Selecting among crystals of space group P-3m1 by effective electron mass

This section identifies which of 13 crystals of space group P-3m1 reaches an effective electron mass of 0.53 mₑ to within 0.04 mₑ. Each candidate is calculated in turn with r2SCAN in VASP 6.6.1.

For each candidate, the band gap from earlier calculations is given below.

| candidate | band gap (eV) |
|---|---|
| SrCa2Sb2 | 1.5 |
| Ca2MgTe3 | 2.1 |
| CaMg2Se3 | 2.9 |
| MgAl2C2 | 2.1 |
| Zr2GeO6 | 2.7 |
| AlInCu2Se4 | 1.0 |
| Ca2PF | 0.7 |
| Ca2MgS3 | 3.0 |
| NaLiSe2 | 0.7 |
| YBiO3 | 2.5 |
| Ba2CaTi3O9 | 2.2 |
| LaScAl2O6 | 4.0 |
| ScAu2BiO4 | 1.5 |

The choice of candidates follows a trend from earlier results for crystals of space group P-3m1: a larger band gap mostly comes with a larger effective electron mass.

We start with AlInCu2Se4, which gives 0.32 mₑ. To raise the result, we select ScAu2BiO4, with a larger band gap of 1.5 eV. Its value is 0.52 mₑ. The search is thus complete after two runs, with this crystal as the result.